### Screening of crystals of space group R3m for a target band gap

Among 10 crystals of space group R3m, a crystal with a band gap of 3.38 eV, within 0.10 eV, is sought. Candidates are calculated one after the other with HSE06 in VASP 6.6.1. The crystal structures had been relaxed with PBE before these calculations were made. Each candidate is listed below with its mean atomic mass, which was known beforehand.

```
candidate,mean atomic mass (u)
PbTiO3,60.61
Si2GeSn,61.88
Mg2AsBr,50.86
Cu3TeS3Cl,56.23
Al2In3Sb2As3,86.67
MgHfO3,50.16
GaInSbAs,95.31
In2BiSb,140.09
Cu4SnBi10,164.18
MgZn3HgTe5,105.90
```

The selection is guided by a trend seen in earlier results for crystals of space group R3m: where the mean atomic mass is higher, the band gap is mostly smaller.

A first calculation was made for Al2In3Sb2As3, giving 0.00 eV.

Since the result was too low, MgHfO3 was chosen next for its lower mean atomic mass of 50.16 u. A value of 3.31 eV was obtained.

The result matches the target, 3.38 eV, and this crystal is accepted. The search is completed after two runs.